### Finding the pressure for a target mean nearest-neighbour distance in MnCuO2 (P-1)

For MnCuO2 (P-1), the mean nearest-neighbour distance depends on the pressure. This search finds the pressure that gives a mean nearest-neighbour distance of 1.8683 Å, within 0.0005 Å. The calculations are done with PBE in VASP. Calculations are restricted to the settings 0, 1.5, 3 and 4.5 GPa.

The starting setting is 4.5 GPa. The calculated value there is 1.8582 Å.

The value so far is too low. Since pressure usually brings the atoms closer together, the next setting is taken from the side this points to. That setting is 3 GPa. It gives 1.8614 Å.

The last two results define a straight line. This line meets the target at about -0.2 GPa. The next run uses the nearest setting, 0 GPa, and gives 1.8680 Å.

This value lies within the tolerance. The search is complete after three runs.